Among 11 films with (11-20) faces, one with an electron affinity of 2.280 eV, within 0.070 eV, is sought. Calculations use PBEsol in SIESTA 5.4.2, for one candidate at a time.

Earlier calculations give the band gap of each candidate. The table lists these values.

| candidate | crystal structure | film | band gap (eV) |
|---|---|---|---|
| SiC(11-20) | wurtzite | 9.2 Å, H-capped | 2.698 |
| Mg4TeS3(11-20) | P3m1 | 4.2 Å | 2.756 |
| In2SbP(11-20) | P3m1 | 6.6 Å | 0.667 |
| LiInO2(11-20) | R-3m | 6.4 Å | 1.408 |
| GaAlAs2(11-20) | R3m | 4.0 Å | 1.743 |
| MgO(11-20) | wurtzite | 8.3 Å | 3.092 |
| GaInP2(11-20) | P3m1 | 8.0 Å | 1.649 |
| SiGeSn2(11-20) | P3m1 | 4.3 Å, H-capped | 2.298 |
| LiInTe2(11-20) | P3m1 | 6.8 Å | 1.256 |
| GaIn3N4(11-20) | R3m | 3.4 Å | 1.451 |
| Li2SnN2(11-20) | P-3m1 | 4.9 Å | 0.455 |

Among films with (11-20) faces, earlier results link a larger band gap to a smaller electron affinity in most cases. This guides the search. For GaInP2(11-20), the first candidate, the electron affinity is 3.665 eV. This is too high. So a crystal with a larger band gap is next: Mg4TeS3(11-20), with a band gap of 2.756 eV. It gives 2.905 eV. The value exceeds the target. A larger band gap is called for. MgO(11-20) has 3.092 eV and gives 2.326 eV. MgO(11-20) gives 2.326 eV, which meets the target of 2.280 eV.